This search concerned the share of Pd replaced by Ir needed for NiPdSi (P-62m) to reach a density of 8.573 g/cm³, within 0.200 g/cm³. The density was calculated with r2SCAN, using VASP. Runs could be performed only at 0, 33.3, 66.7 and 100 %.

The first run, at 33.3 %, gave 9.872 g/cm³. The value lay above the target, but one run did not indicate the direction of change. A second run at 100 % gave 12.697 g/cm³.

A linear estimate from the last two runs put the target at about 3 %, so the next run was made at the nearest available setting, 0 %. It gave 8.585 g/cm³. The result lay within the tolerance of the target, so the search for 8.573 g/cm³ was complete after three runs.